Crystals of four elements with a chosen maximum zone-centre phonon frequency without LO shift

Search among 10 crystals of four elements for a maximum zone-centre phonon frequency without LO shift of 814.7 cm⁻¹, within 10.0 cm⁻¹. Each maximum zone-centre phonon frequency without LO shift is calculated separately, with PBEsol in the unnamed code.

We start from known values. Earlier calculations give the following volume per atom for the candidates:

```json
[
  {"candidate": "MgCd3Te2Se2 (P3m1)", "volume per atom (Å³)": 30.85},
  {"candidate": "Al3GaIn2P6 (P3m1)", "volume per atom (Å³)": 21.96},
  {"candidate": "Lu2FeCoC2 (Pmmm)", "volume per atom (Å³)": 13.82},
  {"candidate": "ZrTiPb2O6 (Cm)", "volume per atom (Å³)": 13.59},
  {"candidate": "TaNbIn2O8 (P2)", "volume per atom (Å³)": 12.06},
  {"candidate": "Ti4Mo2CN (P-3m1)", "volume per atom (Å³)": 12.95},
  {"candidate": "MgCdSi2P4 (I-4)", "volume per atom (Å³)": 20.81},
  {"candidate": "ZrHfCN (P4/mmm)", "volume per atom (Å³)": 12.04},
  {"candidate": "Al3Ga2InN6 (P3m1)", "volume per atom (Å³)": 11.56},
  {"candidate": "Zr2HfTiO8 (Cmm2)", "volume per atom (Å³)": 12.04}
]
```

For crystals of four elements, a larger volume per atom mostly goes with a lower maximum zone-centre phonon frequency without LO shift. We use this to pick the next candidate.

ZrTiPb2O6 is calculated first. It gives 715.2 cm⁻¹. Since the result is too low, the next candidate has a smaller volume per atom. This is Al3Ga2InN6, with 11.56 Å³. Its result: 812.7 cm⁻¹. The result is within the tolerance. The search ends with this crystal.